The question was which of 9 crystals that contain niobium has a maximum zone-centre phonon frequency without LO shift of 398 cm⁻¹, to within 4 cm⁻¹. I calculated the maximum zone-centre phonon frequency without LO shift for one candidate at a time with PBE+D3(BJ) in VASP 6.6.1. From earlier calculations, the volume per atom of each candidate is as follows:

| candidate | structure | volume per atom (Å³) |
|---|---|---|
| NbMoS4 | P-6m2 | 17.93 |
| TiNbS4 | P-6m2 | 18.46 |
| NbIBrO | C2 | 24.58 |
| NbAlBr2N2 | Pm | 17.27 |
| NbAlAs2Br2 | Pm | 23.66 |
| KNbCl6 | F-43m | 29.50 |
| NbS2 | CdI2 type | 18.22 |
| HfNbS4 | P2/m | 19.68 |
| NbReS4 | P-6m2 | 17.77 |

For crystals that contain niobium, previous results suggest that where the volume per atom is larger, the maximum zone-centre phonon frequency without LO shift is mostly lower. I let that guide the search. The first candidate was NbMoS4, with a maximum zone-centre phonon frequency without LO shift of 446 cm⁻¹. Since the result is above the target, I picked HfNbS4, whose volume per atom is larger, at 19.68 Å³. It came out at 363 cm⁻¹. A straight line through the last two results puts the target at a volume per atom of about 18.94 Å³. Of those left, TiNbS4 comes nearest with 18.46 Å³, and it gave 397 cm⁻¹. This crystal fits the target, so no further candidates needed checking.